### Screening crystals of three elements for a target volume per atom

Which of 13 crystals of three elements reaches a volume per atom of 29.1 Å³, within 0.9 Å³? To answer this, the volume per atom is computed with PBEsol in CP2K for one candidate at a time.

Already known for every candidate, the mean atomic mass is given in the following table.

\begin{tabular}{lrr}
\hline
candidate & structure & mean atomic mass (u) \\
\hline
Ba2BrN & R-3m & 92.1 \\
Cs2TeCl6 & Fm-3m & 67.3 \\
CsIO3 & R3m & 61.6 \\
GaAlN2 & P4/mmm & 31.2 \\
Ca2Sn3Pb3 & P-4m2 & 132.2 \\
NbSbO4 & Pnna & 46.4 \\
ZnCdTe2 & P3m1 & 108.2 \\
Mg3ZnO4 & Pm-3m & 25.3 \\
Al2CS & R3m & 24.5 \\
GaAuS2 & I-42d & 82.7 \\
KClO4 & P4\_2/nmc & 23.1 \\
GePb3C2 & C222\_1 & 119.7 \\
ScInO3 & R-3 & 41.6 \\
\hline
\end{tabular}

In earlier results for crystals of three elements, crystals whose mean atomic mass is higher mostly have a volume per atom that is larger, which serves as a guide for the selection. The search starts with GaAuS2, and the calculation gives 20.9 Å³. Since the result lies below the target, a crystal with a higher mean atomic mass is taken next: GePb3C2, at 119.7 u, which gives 22.9 Å³. With the last result too low, Ca2Sn3Pb3 is chosen next for its higher mean atomic mass of 132.2 u. Its calculation gives 28.7 Å³. Since the result lies within the tolerance around the target of 29.1 Å³, this crystal is the one sought, and the search is complete.